# Solution: choosing the biaxial strain in the (0001) plane that gives ScGa2InO6 (R3) its wanted band gap

For ScGa2InO6 (R3), find the biaxial strain in the (0001) plane at which the band gap comes to 2.71 eV within 0.02 eV. Each run is a calculation with PBEsol in VASP. Only the following settings are available: -1.5, -0.75, 0, +0.75 and +1.5 %.

Run one is made at -0.75 % and gives 2.84 eV. Too high so far. A second run at +0.75 %, needed to see the direction, gives 2.68 eV. Since the target falls between the values at -0.75 % and +0.75 %, 0 % is tried, giving 2.77 eV. Final answer: none of the settings works. The results for 0 % and +0.75 %, two neighbouring settings, bracket the target of 2.71 eV, but both lie outside the tolerance. The best is +0.75 %, with 2.68 eV. Linear interpolation reaches the target at roughly +0.50 %.

All runs described above are listed below in the order in which they were made.

```
strain (%)	band gap (eV)
-0.75	2.84
0.75	2.68
0	2.77
```